The question was which of 10 crystals with the zinc-blende structure had a volume per atom of 18.2 Å³, within 0.4 Å³. The volume per atom was calculated for one candidate at a time with BLYP+D3(BJ) in VASP 6.6.1.

The following table lists the known mean atomic mass of each candidate.

```
candidate  mean atomic mass (u)
GaSb                       95.7
AlHg                      113.8
PtTe                      161.3
CdS                        72.2
SnTe                      123.2
CuI                        95.2
MgS                        28.2
ZnS                        48.7
BAs                        42.9
YN                         51.5
```

In selecting candidates, I relied on the trend found earlier for crystals with the zinc-blende structure: those with a higher mean atomic mass mostly showed a larger volume per atom. Starting with PtTe, the volume per atom was found to be 26.8 Å³. Since the result was too high, the next candidate was chosen with a lower mean atomic mass. This was AlHg (113.8 u), which gave 27.8 Å³. The calculation for AlHg did not follow the rule of thumb and led away from the target, so the mean atomic mass was not the only factor. Further candidates were then tried. Since the result was too high, the next candidate was chosen with a lower mean atomic mass. This was CdS (72.2 u), which gave 25.4 Å³. The result was too high. A candidate with a lower mean atomic mass was therefore chosen, BAs at 42.9 u, and it gave 13.7 Å³. Based on a linear estimate from the last two results, the target corresponded to a mean atomic mass of about 54.2 u. Next came YN, the nearest remaining candidate (51.5 u), which gave 18.0 Å³. It was thus the crystal the search had aimed at, and no further candidates were examined.